# Finding the biaxial strain in the (001) plane that gives TiMoTe4 (P4/mmm) a chosen in-plane stress

Our goal: tune the biaxial strain in the (001) plane until the in-plane stress of TiMoTe4 (P4/mmm) comes to 1.88 GPa, to within 0.20 GPa. Each run is a SevenNet-0 calculation done in SevenNet. Keep in mind that runs are possible only at -1.5, -0.75, +0.75 and +1.5 %, and at no other setting.

We begin at -0.75 %, which gives -1.11 GPa. Here the physics tells us where to go: more stretching needs more tensile stress. Our value is too low, so we step to +0.75 % and get 1.02 GPa. Putting a straight line through the last two results puts the target at roughly +1.36 %. The closest setting is +1.5 %, and there we get 1.96 GPa. This is close enough to 1.88 GPa, and we can stop after three runs.